**Matching a chosen mean nearest-neighbour distance within crystals that contain oxygen**

We are looking for a crystal with a mean nearest-neighbour distance of 1.9844 Å, give or take 0.0200 Å, among 13 crystals that contain oxygen. Each candidate is calculated in turn with PBE, using ABINIT 10.8.3. Known values of mean atomic mass for all candidates:

| candidate | structure | mean atomic mass (u) |
|---|---|---|
| BaTi2PbO6 | Pmm2 | 53.6 |
| Zr2SiSnO8 | I-4m2 | 38.1 |
| TiSiO4 | Pmma | 23.3 |
| TiPbSeO2 | P4/mmm | 73.2 |
| Sr2HfSnO6 | C2/m | 56.8 |
| AlAuO2 | R-3m | 64.0 |
| ZrHfSi2O8 | I-4 | 37.8 |
| SiO2 | C2/c | 20.0 |
| Sr2ZrTiO6 | P4mm | 41.0 |
| SnO2 | P3_121 | 50.2 |
| MgTaO3 | cubic perovskite | 50.7 |
| HfGeO4 | I-4m2 | 52.5 |
| CaTiAl2O6 | I-42m | 23.8 |

Among crystals that contain oxygen, a higher mean atomic mass has mostly gone with a larger mean nearest-neighbour distance in earlier results. The search uses this as a guide.

First up is CaTiAl2O6, which gives 1.9435 Å. As the result is below the target, the next candidate should have a higher mean atomic mass. ZrHfSi2O8, at 37.8 u, comes out at 1.7444 Å. ZrHfSi2O8 does not follow the rule of thumb: its result is further from the target. Mean atomic mass alone is not enough to guide the choice, and we go on. As the result is below the target, the next candidate should have a higher mean atomic mass. Sr2HfSnO6, at 56.8 u, comes out at 2.1703 Å. A straight line through the last two results puts the target at a mean atomic mass of about 48.5 u. Of those left, SnO2 (50.2 u) is nearest, and it gives 1.9740 Å. This crystal meets the target of 1.9844 Å, so no further candidates need checking.